## Matching a required effective hole mass within a set of crystals that contain zinc

This search looked for a crystal among 10 crystals that contain zinc whose effective hole mass was 0.07 mₑ to within 0.01 mₑ. Each candidate was calculated separately with LDA in GPAW. Structural relaxation had been done earlier with PBEsol, and those structures were used as input.

Values of band gap for each candidate, taken from earlier calculations, were as follows.

| candidate | structure | band gap (eV) |
|---|---|---|
| MgZn8CdSe10 | Pm | 1.0 |
| Zn2Be2SeS3 | P3m1 | 2.8 |
| Zn3CdTe4 | P-43m | 0.9 |
| MgZn3Cd2S6 | P31m | 1.6 |
| Na2ZnSe2 | Ibam | 1.7 |
| MgZnCdTe3 | P6_3mc | 0.9 |
| MgZn2CdO4 | Pm | 0.6 |
| ZnBeS2 | P-4m2 | 3.0 |
| ZnBeCdTe3 | P3m1 | 1.1 |
| Zn2CdHgTe4 | P-42m | 0.3 |

Candidates were picked using a trend seen in earlier results for crystals that contain zinc, where those with a larger band gap mostly showed a larger effective hole mass.

1. The first calculation, for ZnBeS2, gave 0.42 mₑ.
2. Since the last result exceeded the target, Zn3CdTe4 was tried next, as its band gap of 0.9 eV was smaller. It gave 0.16 mₑ.
3. The result was above the target, so the next candidate had a smaller band gap. This was Zn2CdHgTe4 (0.3 eV), which gave 0.07 mₑ.

This crystal met the tolerance, and the search ended with it. In total, three runs were made.